Question: which biaxial strain in the (0001) plane brings the band gap of Zn2AlGa3O8 (R-3m) to 2.80 eV, within 0.01 eV? Method: RPBE in GPAW. All calculations start from structures that had been relaxed with PBEsol. Calculations can be run at -0.75, 0, +0.75 and +1.5 % and at no other settings.

At -0.75 %, the first result is 3.03 eV. The first run sat at the edge of the available settings. It came out too high. Settings on only one side are left to try. The run with 0 % gives 2.99 eV.

Not far enough yet. The next setting is +1.5 %, further in the same direction. It gives 2.80 eV. That is within the allowed distance from 2.80 eV. The search is complete.